# Which of the crystals of space group Pmm2 has the effective hole mass I want?

The aim is a crystal with an effective hole mass of 0.17 mₑ, within 0.01 mₑ, chosen from 11 crystals of space group Pmm2. Candidates are calculated one by one with GLLB-SC in GPAW 26.7.0. The crystal structures had been relaxed beforehand with a different method, PBEsol.

From earlier calculations I already know the minimum direct gap of each candidate:

| candidate | minimum direct gap (eV) |
|---|---|
| Be2Cd4Te5Se | 1.9 |
| BeCd2PbSe4 | 2.0 |
| ZnCdTeSe | 1.4 |
| Ga3As2P | 1.6 |
| Mg2Cd4Te5Se | 2.1 |
| MgZnSeS | 3.8 |
| ZnCdSeS | 2.0 |
| Ga8SbAs6P | 0.9 |
| Zn2Cd4Te5Se | 1.4 |
| Ga3InAs2P2 | 1.3 |
| AlInAsP | 2.1 |

Earlier results tell me that, for crystals of space group Pmm2, the effective hole mass mostly follows the minimum direct gap. This guides which candidate I try next.

For MgZnSeS, the first candidate, I find 0.51 mₑ. The result is too high. The next candidate should have a smaller minimum direct gap, so I take Be2Cd4Te5Se, with 1.9 eV, and obtain 0.27 mₑ. A linear estimate from the last two runs gives a minimum direct gap of about 1.1 eV. The closest candidate still available is Ga3InAs2P2, at 1.3 eV, and it comes out at 0.17 mₑ. The result lies within the tolerance of the target, which makes this the crystal I wanted.